## Crystals of space group Pmm2: a search by formation energy

We search 10 crystals of space group Pmm2 for one with a formation energy of −0.9966 eV/atom, allowing 0.0500 eV/atom either way. Each candidate is calculated on its own, with PBEsol in the unnamed code. From earlier calculations we already know the mean nearest-neighbour distance of each candidate. Here they are:

```json
[
  {"candidate": "TaNb3N4", "mean nearest-neighbour distance (Å)": 2.1902},
  {"candidate": "Au3Pd", "mean nearest-neighbour distance (Å)": 2.8060},
  {"candidate": "Zr2ZnPbS6", "mean nearest-neighbour distance (Å)": 2.3990},
  {"candidate": "Hf2TiVSi4", "mean nearest-neighbour distance (Å)": 2.6209},
  {"candidate": "AlGaSbP", "mean nearest-neighbour distance (Å)": 2.4620},
  {"candidate": "HfNbN2", "mean nearest-neighbour distance (Å)": 2.2325},
  {"candidate": "TaWMo2As4", "mean nearest-neighbour distance (Å)": 2.5448},
  {"candidate": "Ge2SnPb", "mean nearest-neighbour distance (Å)": 2.6160},
  {"candidate": "Sn4TeO7", "mean nearest-neighbour distance (Å)": 2.1306},
  {"candidate": "Al2In4AsP5", "mean nearest-neighbour distance (Å)": 2.4710}
]
```

For crystals of space group Pmm2, a larger mean nearest-neighbour distance mostly goes with a higher formation energy, as earlier results show. That helps us decide which candidate to try.

For Hf2TiVSi4, the first one we try, the formation energy is −0.4680 eV/atom. To bring the value down, we go to a crystal with a smaller mean nearest-neighbour distance: Zr2ZnPbS6, at 2.3990 Å. This gives −1.0262 eV/atom. This crystal meets the target of −0.9966 eV/atom, so no more candidates need to be checked. In total the search took two runs.